Which of 14 crystals of four elements has a band gap of 0.47 eV, within 0.10 eV? Candidates are calculated one by one, using PBE in CP2K 2026.2.

Previous calculations provide the formation energy for each candidate, as follows.

```
candidate,structure,formation energy (eV/atom)
ZrHf3Nb2N6,P3m1,-1.560
BaSrSO,R3m,-2.284
Ga2In4As3P3,Cm,-0.274
KTi2BiO6,Pmm2,-2.454
MnCd5Te4Se2,Cm,-0.579
Sr2HfPbO6,Fm-3m,-2.504
ZnCd4Te3Se2,Imm2,-0.510
Ca2SiCO6,R32,-2.484
ScAlIn2O6,P-6m2,-2.323
La3Ti2N3O4,I-4m2,-2.481
AlGa2Sb2N,I-4m2,0.158
Ti4AlSi4Ge3,C2,-0.440
TiVMoSi6,P2,-0.514
Zr2TaNbSi4,Pmmm,-0.402
```

Among crystals of four elements, a higher formation energy has generally gone with a smaller band gap in earlier results, and the search is steered accordingly. The first candidate is BaSrSO, with a band gap of 2.37 eV. The value exceeds the target. We therefore moved to TiVMoSi6, whose formation energy is higher at -0.514 eV/atom, and obtained 0.00 eV. From the last two results, a linear estimate puts the target at a formation energy of roughly -0.865 eV/atom. Among those left, MnCd5Te4Se2 is nearest with -0.579 eV/atom. It yielded 0.43 eV. That matches the target of 0.47 eV, so this is the crystal being looked for.